### Setting the volume per atom of W (bcc) by varying the share of W replaced by Au

For W (bcc), we look for the share of W replaced by Au that brings the volume per atom to 16.55 Å³, within 0.09 Å³. The runs are done with PET-OMat-S in UPET. Runs can only be done at 0, 25, 50, 75 and 100 %. Nothing in between is available.

The search begins at 0 %, with a result of 16.17 Å³. Run 1 was at an end of the available range. The value was too low. The search continues on the one remaining side. Setting 50 % gives 16.85 Å³.

A straight line through the two latest runs crosses the target at about 28 %. The run at 25 %, nearest to this, gives 16.58 Å³. The target of 16.55 Å³ is met within the tolerance, and the search finishes after three runs.